# Finding the biaxial strain in the (0001) plane that gives Ga3As2P (P3m1) a target minimum direct gap

This page tracks a search for the biaxial strain in the (0001) plane that brings the minimum direct gap of Ga3As2P (P3m1) to 0.442 eV within 0.008 eV, with each run done in VASP at the PBE+D3(BJ) level. Before these calculations, all structures were relaxed with PBE. Only the settings 0, +0.5, +1 and +1.5 % are available for runs, so the search is limited to these.

The search begins at 0 %, where the value is 0.525 eV. The first run used the setting at the very end of the range, and its result came out too high. That leaves only the settings on one side of it, so the next run used +0.5 %, which gave 0.482 eV. Fitting a straight line through the two most recent results gives about +0.97 %, and the nearest setting, +1 %, yields 0.439 eV. This lies within the tolerance of the target, so the search ends here, after three runs.